Finding the wanted lattice parameter a among crystals of space group R3 that contain bromine

This exercise looks for a lattice parameter a of 6.522 Å, within 0.030 Å, among 11 crystals of space group R3 that contain bromine. Candidates are run one after the other with rev-vdW-DF2 in VASP 6.6.1.

The following table gives the known mean atomic mass for each candidate.

```json
[
  {"candidate": "CrFeBr6", "mean atomic mass (u)": 73.41},
  {"candidate": "LiTaAuBr6", "mean atomic mass (u)": 96.03},
  {"candidate": "VFeBr6", "mean atomic mass (u)": 73.28},
  {"candidate": "CrFeBr3Cl3", "mean atomic mass (u)": 56.74},
  {"candidate": "CrCoBr3Cl3", "mean atomic mass (u)": 57.12},
  {"candidate": "Cr2Br3Cl3", "mean atomic mass (u)": 56.26},
  {"candidate": "MnFeBr6", "mean atomic mass (u)": 73.78},
  {"candidate": "CrFeBr3F3", "mean atomic mass (u)": 50.57},
  {"candidate": "MnCrBr3Cl3", "mean atomic mass (u)": 56.62},
  {"candidate": "CrFeI3Br3", "mean atomic mass (u)": 91.03},
  {"candidate": "NiSnBr6", "mean atomic mass (u)": 82.10}
]
```

Among crystals of space group R3 that contain bromine, a higher mean atomic mass has mostly gone with a larger lattice parameter a in earlier results. The search uses this to choose candidates. For CrCoBr3Cl3, the first candidate, the calculation gives 6.037 Å. This is too low, so the next candidate has a higher mean atomic mass: NiSnBr6, with 82.10 u. It gives 6.513 Å. With this result the target of 6.522 Å is met, and the search among the crystals is complete.